Finding the share of Cd replaced by Mg that gives Cd3Se2S (Cmc2_1) a target lattice parameter c

Using MACE-MPA-0 in MACE 0.3.16, the share of Cd replaced by Mg was adjusted from run to run to bring the lattice parameter c of Cd3Se2S (Cmc2_1) to 7.09 Å, within 0.02 Å. The available settings are limited to 0, 33.3, 66.7, 83.3 and 100 %.

The first run, at 66.7 %, gives 6.90 Å. Being too low, the first result leaves the direction open. A second run at 0 % returns 7.08 Å. The result at 0 %, 7.08 Å, is within tolerance. In total, two runs were needed.